The pressure is varied for ZrO2 (P4_2/nmc). The aim is a volume per atom of 10.83 Å³, with a tolerance of 0.05 Å³. VASP computes each run with SCAN+rVV10. We can run the calculation at 0, 5, 10, 15 and 20 GPa, and at no other setting.

First run: at 20 GPa, the value is 10.30 Å³. The value so far is too low. We know that pressure lowers the volume per atom. The next setting is therefore 10 GPa. It gives 10.70 Å³.

A linear estimate puts the target at about 6.7 GPa. The closest setting we can use is 5 GPa. This yields 10.93 Å³. Setting 5 GPa and setting 10 GPa sit next to each other. Their results enclose 10.83 Å³. Neither is within the tolerance. We report 5 GPa, which gives 10.93 Å³. The target would be reached at about 7.2 GPa by linear interpolation.